At which biaxial strain in the (0001) plane does the mean nearest-neighbour distance of ZnGaAsS (R3m) come to 2.3782 Å, within 0.0010 Å? This is determined by calculations with HSE06 in the unnamed plane-wave code. Runs can only be made at the following settings: -1.6, -0.8, 0, +0.8 and +1.6 %.

A first run at 0 % gives a value of 2.3826 Å.

Status: the value is too high. It is known that stretching a crystal usually moves its atoms apart. Setting -0.8 % lies on the side this indicates, and its result is 2.3757 Å. Outcome: no setting found. The results for the neighbouring settings -0.8 % and 0 % enclose the target, 2.3782 Å, but each lies outside the tolerance. Of the two, -0.8 % comes closest with 2.3757 Å, and interpolating linearly gives the target at roughly -0.51 %.